PBEsol calculations with PySCF 2.15.1 locate the strain along the line at right angles to a shortest lattice vector under uniaxial stress giving WMoSeS3 (single layer) a minimum direct gap of 1.719 eV (tolerance 0.007 eV). The calculations use structures previously relaxed with r2SCAN. Calculations are available only at -1.6, -0.8, 0, +0.8 and +1.6 %.

We begin at -1.6 % and obtain 1.749 eV.

The first run, at an extreme setting, gave a value too high, so only settings on one side remain. -0.8 % is next and gives 1.718 eV.

This satisfies the tolerance, and the search is complete after two runs.